## Finding the biaxial strain in the (001) plane that gives Ta2Si (I4/mcm) a set volume per atom

For Ta2Si (I4/mcm), we search for the biaxial strain in the (001) plane that brings the volume per atom to 15.93 Å³. A result within 0.01 Å³ counts as a match. The method is PBEsol, and the program is VASP. The runs are limited to 0, +0.5, +1 and +1.5 %.

At 0 %, the first run gives 15.83 Å³.

The result was too low, so the setting had to change. From physics, stretching a crystal usually gives it more volume. This points to +1 %, which gave 16.02 Å³.

Fitting a straight line to the last two runs, we expect the target at about +0.53 %. We run at +0.5 %, as close as we can get. The result is 15.93 Å³.

This result is within the tolerance. The search took three runs in total.